At which biaxial strain in the (0001) plane does the in-plane stress of MoSe2 (P6_3/mmc) reach 1.90 GPa, within 0.40 GPa? I answer this with PET-OMat-S+D3(BJ) calculations in UPET 0.3.1. You can choose among -2, -1, +1 and +2 %, since these are the settings at which runs can be done.

Starting at -2 %, I obtain -4.41 GPa. With the value too low, I look at what we know: more stretching needs more tensile stress. This points me to +1 %, and that run gives 2.07 GPa. Close enough: the search finishes here, after two runs in total.